Target: a volume per atom of 11.9 Å³, within 0.9 Å³, among 10 crystals of space group R3m. Each candidate is calculated in turn with r2SCAN in VASP 6.6.1. For all candidates, the mean atomic mass is known beforehand:

\begin{tabular}{lr}
\hline
candidate & mean atomic mass (u) \\
\hline
YAsO3 & 42 \\
MgHgTe2 & 120 \\
Al2Ga2InP5 & 46 \\
SnTe & 123 \\
TiNbC & 51 \\
Al3In2N5 & 38 \\
Y3AlInN5 & 48 \\
PtPbTeS & 140 \\
K4CdAsP & 54 \\
Ga5B2N7 & 33 \\
\hline
\end{tabular}

Among crystals of space group R3m, a higher mean atomic mass has mostly gone with a larger volume per atom in earlier results. The search uses this as a guide.

The first candidate is MgHgTe2, with a volume per atom of 34.6 Å³. To lower the result, Ga5B2N7 is chosen for its lower mean atomic mass of 33 u. It gives 9.9 Å³. Too low, so we move to a higher mean atomic mass: YAsO3, with 42 u, gives 17.4 Å³. A linear estimate from the last two results gives a mean atomic mass of about 35 u. The closest remaining candidate, Al3In2N5 at 38 u, yields 12.4 Å³. This lies within tolerance, so this crystal is the one sought.